Finding the right density of states near the Fermi level among crystals that contain zirconium

We search 11 crystals that contain zirconium for a density of states near the Fermi level of 0.8 states/eV per atom, within 0.1 states/eV per atom, calculating one candidate after another with PBEsol as implemented in GPAW.

Earlier calculations give the volume per atom of each candidate, as listed below.

| candidate | structure | volume per atom (Å³) |
|---|---|---|
| ZrRuPb2O6 | Fm-3m | 13.00 |
| Sc2ZrHf5N2 | Amm2 | 18.10 |
| Zr3Hf | P-6m2 | 22.22 |
| ZrB2 | P6/mmm | 10.05 |
| ZrCdH6 | R-3m | 7.39 |
| ZrHfTi2Si4 | Pmmm | 15.76 |
| Zr2HfAl3Ni3 | Amm2 | 15.48 |
| ZrTaC2 | I4_1/amd | 11.72 |
| ZrMoSnC | Pmm2 | 18.63 |
| Zr2AgPt | P4/mmm | 18.79 |
| Zr4Cu4HgGe | Cmmm | 16.71 |

For crystals that contain zirconium, a larger volume per atom has mostly gone along with a higher density of states near the Fermi level in earlier results. That trend guides which candidate to try.

1. Our first calculation, for Sc2ZrHf5N2, yields 0.6 states/eV per atom.
2. Since the result is below the target, the next candidate should have a larger volume per atom. We pick Zr3Hf (22.22 Å³), which gives 1.0 states/eV per atom.
3. The last two results, joined by a straight line, suggest a volume per atom of about 20.16 Å³. The closest remaining match is Zr2AgPt, with 18.79 Å³, giving 1.0 states/eV per atom.
4. Since the result is above the target, the next candidate should have a smaller volume per atom. We pick ZrMoSnC (18.63 Å³), which gives 0.9 states/eV per atom.

This is the crystal we were looking for, so the search stops here.